Which of 8 crystals of space group P3m1 has a maximum zone-centre phonon frequency without LO shift of 365 cm⁻¹, within 10 cm⁻¹? The maximum zone-centre phonon frequency without LO shift is calculated with r2SCAN in the unnamed plane-wave code, one candidate at a time. The mean nearest-neighbour distance of every candidate is known from earlier calculations:

| candidate | mean nearest-neighbour distance (Å) |
|---|---|
| Zr2TaC2N | 2.2574 |
| Ga6AsPN4 | 2.0318 |
| NbVCN | 2.1149 |
| Al2InAs3 | 2.4812 |
| SrCeO3 | 2.2928 |
| ZnGeO2 | 1.9585 |
| Zr2HfC2N | 2.2983 |
| GaAlSb2 | 2.6613 |

For crystals of space group P3m1, earlier results show mean nearest-neighbour distance and maximum zone-centre phonon frequency without LO shift mostly moving in opposite directions. A larger mean nearest-neighbour distance therefore points to a lower maximum zone-centre phonon frequency without LO shift.

1. The search starts with GaAlSb2, which gives 320 cm⁻¹.
2. Since the result lies below the target, Al2InAs3 comes next, with a smaller mean nearest-neighbour distance of 2.4812 Å. Its value is 372 cm⁻¹.

That matches the target of 365 cm⁻¹, so this is the crystal sought. The search ends after two runs.